# Matching a wanted Young's modulus within crystals of three elements

The task is to find which of 12 crystals of three elements reaches a Young's modulus of 341.7 GPa ±10.0 GPa. Candidates are run one by one with PET-OMAD-S in UPET 0.3.1. Earlier calculations give the mean nearest-neighbour distance of each candidate:

| candidate | mean nearest-neighbour distance (Å) |
|---|---|
| AlGa2Bi3 (P-3m1) | 2.974 |
| K5Ca2Bi3 (I4/mmm) | 3.491 |
| Si6Ge5Sn (Cm) | 2.388 |
| HfTaC2 (Cm) | 2.236 |
| Si2Ge3Sn3 (Pmm2) | 2.533 |
| Ta3Al4C6 (R-3m) | 2.059 |
| HgCdTe2 (R3m) | 2.816 |
| ScIn2N3 (P3m1) | 2.123 |
| HfInC2 (P2/m) | 2.306 |
| Si4Ge3Sn (P-43m) | 2.433 |
| Cs2HF (P4/mmm) | 3.014 |
| CsInSe2 (I4/mcm) | 2.856 |

Earlier results for crystals of three elements show that a larger mean nearest-neighbour distance mostly goes with a lower Young's modulus, which guides the choice here.

The first candidate is Cs2HF, with a Young's modulus of 23.4 GPa.

As the value fell short of the target, Ta3Al4C6, whose mean nearest-neighbour distance is smaller at 2.059 Å, was calculated next and gave 341.2 GPa.

This crystal fits, so the search stops.